**A target band gap among crystals of space group Fm-3m**

Sought: a crystal among 8 crystals of space group Fm-3m with a band gap of 6.87 eV, to within 0.20 eV. Calculations use PBE+D3 in SIESTA, one candidate after another.

Earlier calculations give the mean nearest-neighbour distance of each candidate, as listed below.

```json
[
  {"candidate": "Rb2CaMgF6", "mean nearest-neighbour distance (Å)": 2.2673},
  {"candidate": "Na6CdBr8", "mean nearest-neighbour distance (Å)": 2.9017},
  {"candidate": "Cs2InCuI6", "mean nearest-neighbour distance (Å)": 3.1352},
  {"candidate": "Cs2LiBiBr6", "mean nearest-neighbour distance (Å)": 3.0028},
  {"candidate": "Cs2GeF6", "mean nearest-neighbour distance (Å)": 2.1604},
  {"candidate": "Na6CdI8", "mean nearest-neighbour distance (Å)": 3.1224},
  {"candidate": "Na6CdCl8", "mean nearest-neighbour distance (Å)": 2.7506},
  {"candidate": "SrCaSn2O6", "mean nearest-neighbour distance (Å)": 2.2190}
]
```

Within crystals of space group Fm-3m, mean nearest-neighbour distance and band gap mostly move in opposite directions in earlier results, with a larger mean nearest-neighbour distance giving a smaller band gap. This guides which candidate comes next.

The first candidate is Cs2LiBiBr6, and its band gap comes out as 2.82 eV. Since the value is too low, Rb2CaMgF6 follows, with its smaller mean nearest-neighbour distance of 2.2673 Å. The result is 6.76 eV. This crystal meets the target within the tolerance, which ends the search.